## Finding the pressure that gives WSe2 (P6_3/mmc) a chosen maximum zone-centre phonon frequency without LO shift

This part searches for a value of the pressure that brings the maximum zone-centre phonon frequency without LO shift of WSe2 (P6_3/mmc) to 302.10 cm⁻¹. Results within 0.80 cm⁻¹ count as a match. The method is rev-vdW-DF2, and the program is VASP. The calculations can only be done at 0, 2, 4 and 6 GPa.

The first calculation is at 0 GPa. The result is 300.15 cm⁻¹. The first result, taken at the outermost setting, was under the target. The search can only move one way from there, so 4 GPa followed, giving 308.30 cm⁻¹. The results at 0 GPa and 4 GPa are on opposite sides of the target. I therefore chose 2 GPa, which lies between them. The result is 304.31 cm⁻¹. No setting meets the target of 302.10 cm⁻¹. It falls between the results for 0 GPa and 2 GPa, which are neighbours. Both results miss the tolerance. The best choice is 0 GPa, which gives 300.15 cm⁻¹. Linear interpolation puts the target at about 0.9 GPa.